## Selection from crystals that contain aluminium on the basis of band gap

Among 9 crystals that contain aluminium, the one with a band gap of 2.775 eV, within 0.090 eV, was sought. The band gap was calculated for one candidate at a time at the PBE level with ABINIT 10.8.3. Earlier calculations provide the formation energy for every candidate. These values are given below.

| candidate | structure | formation energy (eV/atom) |
|---|---|---|
| Al3Ga2As2P3 | Cm | -0.4996 |
| AlP | rock salt | -0.3509 |
| AlP | WC type | -0.1512 |
| Al2CuIr | P4/mmm | -0.5761 |
| SrMgTaAlO6 | F-43m | -2.7478 |
| ScAl2InN4 | Ama2 | -1.0144 |
| YAl4GaN6 | Cm | -1.1624 |
| AlCuS2 | I-42d | -0.8199 |
| Al3W | I4/mmm | -0.1022 |

Candidates were selected with the help of earlier results for crystals that contain aluminium, which show that a higher formation energy mostly coincides with a smaller band gap.

A value of 1.379 eV was obtained for the first candidate, Al3Ga2As2P3.

The result lay below the target. Accordingly, a candidate with a lower formation energy was selected, namely YAl4GaN6 (-1.1624 eV/atom), which gave 2.774 eV.

Agreement within the tolerance was thereby obtained, and the search among the crystals was ended after two runs.